**Selection by lattice parameter a among crystals of space group Imm2 that contain nitrogen**

The search concerns which of 9 crystals of space group Imm2 that contain nitrogen has a lattice parameter a of 3.983 Å to within 0.030 Å. Candidates are evaluated one by one using PET-MAD-S 1.6+D3(BJ) in UPET.

The mean atomic mass of each candidate, known beforehand, is listed below.

| candidate | mean atomic mass (u) |
|---|---|
| AlB2N3 | 15.10 |
| AlB3N4 | 14.43 |
| InB3N4 | 25.41 |
| TaNbN2 | 75.47 |
| GaB3N4 | 19.77 |
| ScGaInN3 | 45.25 |
| In3AsPN | 77.39 |
| AlIn2N3 | 49.77 |
| AlB7N8 | 13.42 |

In previous results for crystals of space group Imm2 that contain nitrogen, the mean atomic mass and the lattice parameter a tend to rise together, so a higher mean atomic mass is taken to indicate a larger lattice parameter a when candidates are selected. A value of 2.878 Å is obtained for TaNbN2, the first candidate. Since this result is too low, a crystal with a higher mean atomic mass is selected next: In3AsPN, with 77.39 u, which gives 3.984 Å. This crystal is therefore the one sought, and the search was ended after two runs.